**Crystals of space group I-4: selection of a crystal with a given band gap**

A crystal with a band gap of 2.51 eV, within a tolerance of 0.20 eV, is sought among 12 crystals of space group I-4. Calculations are performed one crystal at a time, with r2SCAN in VASP. All structures were relaxed beforehand with PBE, and these geometries were kept for the present calculations. The table below lists the candidates together with their mean atomic mass, which is available beforehand.

\begin{tabular}{lr}
\hline
candidate & mean atomic mass (u) \\
\hline
Cu2ZnSnSe4 & 78 \\
HfAg2PbSe4 & 115 \\
Mg4ScNbO8 & 26 \\
SrCaMo2O8 & 37 \\
ZnAl2Se4 & 62 \\
SiCO4 & 17 \\
Ga2HgS4 & 67 \\
TaOsSb2O8 & 62 \\
Si5GeN8 & 23 \\
SiSnS4 & 46 \\
SrCaWMoO8 & 45 \\
SnSiO4 & 35 \\
\hline
\end{tabular}

For crystals of space group I-4, earlier results indicate that the band gap is mostly smaller where the mean atomic mass is higher. The candidates are chosen on this basis.

1. Mg4ScNbO8 was calculated first and yielded 4.04 eV.
2. As the last result is too high, SiSnS4, with a higher mean atomic mass (46 u), was calculated next and gave 2.64 eV.

This crystal reproduces 2.51 eV within the tolerance and is therefore the one that was looked for.